Goal: find, among 16 hafnium-doped crystals that contain carbon, a crystal whose change in volume per atom is −1.76 % within 0.10 %. Calculations use PBE in VASP, one candidate at a time. Known distances to the site's neighbours of the candidates, taken from earlier calculations:

\begin{tabular}{lrrr}
\hline
candidate & crystal structure & defect & mean distance to neighbours (Å) \\
\hline
Ti3WC4 & R-3m & Hf-doped, cell of 32 atoms & 2.233 \\
Ti2CN & R-3m & Hf-doped, cell of 28 atoms & 2.205 \\
Ta2NbC2 & R-3m & Hf-doped, cell of 35 atoms & 2.226 \\
ZrNbC2 & P4/mmm & Hf-doped, cell of 32 atoms & 2.280 \\
Ta2NbSiC2 & I4mm & Hf-doped, cell of 30 atoms & 2.227 \\
ZrTiC2 & R-3m & Hf-doped, cell of 28 atoms & 2.299 \\
TaNbC2 & P-3m1 & Hf-doped, cell of 32 atoms & 2.221 \\
TiTaNbC3 & P3m1 & Hf-doped, cell of 24 atoms & 2.257 \\
Ti3CN2 & P-3m1 & Hf-doped, cell of 24 atoms & 2.176 \\
KYC4 & C2/m & Hf-doped, cell of 36 atoms & 2.329 \\
TiTaCN & P4/mmm & Hf-doped, cell of 32 atoms & 2.234 \\
LaB4C2 & Amm2 & Hf-doped, cell of 28 atoms & 2.998 \\
Ti8C5 & R-3m & Hf-doped, cell of 26 atoms & 2.222 \\
ZrNb3C4 & R-3m & Hf-doped, cell of 32 atoms & 2.281 \\
ZrWC & P3m1 & Hf-doped, cell of 27 atoms & 2.272 \\
YC2 & Immm & Hf-doped, +1\% biaxial strain in the (100) plane, cell of 24 atoms & 2.530 \\
\hline
\end{tabular}

Within hafnium-doped crystals that contain carbon, earlier results mostly pair a larger distance to the site's neighbours with a smaller change in volume per atom. The selection follows this.

1. Starting with Hf-doped ZrNb3C4, the result is 0.61 %.
2. The result lies above the target, so the search moves to a larger distance to the site's neighbours. Hf-doped YC2, at 2.530 Å, gives −1.82 %.

Close enough to −1.76 %. This crystal is the one, found after two runs.